Search over biaxial strain in the (001) plane for a target density of CoNi3Si4 (Pmc2_1)

It is to be determined at which biaxial strain in the (001) plane the density of CoNi3Si4 (Pmc2_1) is 6.035 g/cm³, with a tolerance of 0.008 g/cm³. SevenNet-l3i5 calculations in SevenNet are used for this. Calculations can be carried out only at the following settings: -4.5, -3, -1.5 and 0 %.

A first run was made at 0 %, giving 5.973 g/cm³. With the value so far being too low, the search is moved towards −1.5 %, because stretching a crystal usually lowers its density. This run gives 6.037 g/cm³. The value is accepted, since it falls within the tolerance of the target. The search ends after two runs. Interpolation between the runs places the exact value of 6.035 g/cm³ at about −1.45 %.